Search among crystals of three elements for a target volume per atom

Which of 9 crystals of three elements has a volume per atom of 34.97 Å³, within 0.90 Å³? Candidates are calculated one by one, using PBEsol in VASP 6.6.1. The candidates and their known mean atomic masses are listed below.

| candidate | mean atomic mass (u) |
|---|---|
| HfWO4 (P4/nmm) | 71.1 |
| Cd3Te2Se (P6_3mc) | 111.9 |
| LiMnO2 (Pmmn) | 23.5 |
| CdHg3Te4 (P-4m2) | 153.1 |
| LuPd2Pb (Heusler) | 148.8 |
| ZrGaCo2 (Heusler) | 69.7 |
| TiCoSi (Pnma) | 45.0 |
| CrRu3N4 (P-6m2) | 51.4 |
| Mg4CI4 (I4/mmm) | 68.5 |

In crystals of three elements, earlier calculations show the volume per atom tending to be larger when the mean atomic mass is higher. Candidates are chosen with this in mind. We began with HfWO4, which gives 10.16 Å³. Next comes CdHg3Te4, chosen for its higher mean atomic mass of 153.1 u because the last result was too low, and it yields 34.55 Å³. That identifies the crystal sought. The search is complete after two runs.